# Choice of the biaxial strain in the (001) plane for a given band gap of CdMoTeO6 (P-42_1m)

At which biaxial strain in the (001) plane does the band gap of CdMoTeO6 (P-42_1m) reach 4.51 eV, within 0.01 eV? We answer this with HSE06@PBE calculations in GPAW. All structures had first been relaxed using PBE+D3(BJ). The available settings are -1, 0, +1 and +2 %. No other settings can be run.

The first run, at 0 %, gives 4.67 eV. This is too high. One run does not show which way to go, so a second run is made at -1 %. It gives 4.51 eV. The target is met within the tolerance, and the search is complete.